# Search for a target formation energy among crystals that contain aluminium

The aim is to find which of 11 crystals that contain aluminium has a formation energy of −0.148 eV/atom, within 0.030 eV/atom. The formation energy is calculated for one candidate at a time with PBE in VASP 6.6.1.

The candidates and their volumes per atom, taken from earlier calculations, are as follows.

| candidate | structure | volume per atom (Å³) |
|---|---|---|
| YScAlInN4 | Pm | 12.5 |
| Al5Cu | R-3c | 15.8 |
| Al2Au | antifluorite | 18.5 |
| Al3In2Sb4As | Imm2 | 31.1 |
| InAlN2 | P4/mmm | 11.0 |
| Sc2Al9Co3 | Cmcm | 14.9 |
| TaMnAlRh | F-43m | 14.1 |
| La2AlNi7Ge2 | P2/m | 15.3 |
| Tb8Al3Fe | P6_3mc | 25.9 |
| AlGa4SbN6 | P3m1 | 12.5 |
| Sc2Al2InN5 | R-3m | 10.6 |

The choice was guided by a trend found in earlier results for crystals that contain aluminium: where the volume per atom is larger, the formation energy is mostly higher as well. The first calculation, for Sc2Al2InN5, yields a formation energy of −1.099 eV/atom. Since the result is too low, Tb8Al3Fe is chosen next for its larger volume per atom of 25.9 Å³. Its calculated value is −0.225 eV/atom. To raise the result, a candidate with a larger volume per atom is selected: Al3In2Sb4As (31.1 Å³), giving −0.168 eV/atom. Its value lies within the tolerance, and it is thus the crystal sought.